The question is at which strain along [100] under uniaxial stress the volume per atom of Si7Sn (Cm) reaches 21.857 Å³, within 0.020 Å³. Calculations with PET-OMAD-S in UPET 0.3.1 answer it. The permitted settings are 0, +1.5, +3 and +4.5 %. Runs at other settings are not possible.

The search starts at 0 %. The value there is 21.556 Å³. It is known that stretching a crystal usually gives it more volume. The value reached so far is too low. The next run therefore uses +3 %. Its result is 21.864 Å³. The result matches the target of 21.857 Å³ within the tolerance. The search stops after two runs. Interpolating between the runs gives about +2.93 % for exactly 21.857 Å³.